This brief seeks the pressure that brings the lattice parameter a of TiReSe4 (P-6m2) to 3.3671 Å within 0.0020 Å, using PBE+D3(BJ) in GPAW. The available settings are limited to 0, 0.5, 1, 1.5 and 2 GPa.

At 0 GPa, the first result is 3.3927 Å.

So far the value is too high. It is known that pressure usually shortens the lattice parameters. Accordingly, 0.5 GPa is tried next and gives 3.3845 Å.

Drawing a straight line through the last two results gives about 1.56 GPa, so the next run is at 1.5 GPa, the nearest setting. It gives 3.3674 Å.

This is within the tolerance, so the search ends.